The task here is to pick out, from 10 crystals that contain nitrogen, one with a formation energy of -1.40 eV/atom to within 0.05 eV/atom. The formation energy is calculated one crystal after another, using PET-MAD-S 1.6+D3(BJ) in UPET.

Here is the mean nearest-neighbour distance for each candidate, taken from earlier calculations.

| candidate | structure | mean nearest-neighbour distance (Å) |
|---|---|---|
| LiAsNF | R3m | 1.866 |
| ZnSiN2 | R3m | 1.771 |
| Hf2GeN4 | P2_1/m | 1.935 |
| Y2Sc2InN5 | C2/m | 2.267 |
| YAlGaN3 | Cm | 1.959 |
| YSc3Ga2N6 | Pmm2 | 2.170 |
| YSc2N3 | Immm | 2.253 |
| AlBN2 | P-6m2 | 1.652 |
| YScInN3 | Pmmm | 2.309 |
| Al2B4AsN5 | Amm2 | 1.485 |

Earlier results for crystals that contain nitrogen show that those with a larger mean nearest-neighbour distance mostly have a lower formation energy. That guides which candidate to try.

First candidate: AlBN2. Its formation energy comes out at -0.56 eV/atom. That's too high, so next is a crystal with a larger mean nearest-neighbour distance: YSc3Ga2N6, at 2.170 Å. It gives -1.50 eV/atom. The result is below the target, so the next candidate should have a smaller mean nearest-neighbour distance. YAlGaN3 has 1.959 Å and comes out at -1.40 eV/atom. This crystal fits the target of -1.40 eV/atom. The search ends here.